At which share of As replaced by P does the volume per atom of GaAlAs2 (Cm) reach 21.580 Å³? A deviation of 0.100 Å³ is allowed. The runs use SevenNet-l3i5 in SevenNet. The settings at which a calculation may be performed are restricted to 0, 16.7, 66.7, 83.3 and 100 %.

Start at 16.7 %. The result is 23.142 Å³.

Too high so far. One point cannot show the trend. The next run is at 66.7 %, and it gives 21.606 Å³.

The target is met within the tolerance. That ends the search after two runs.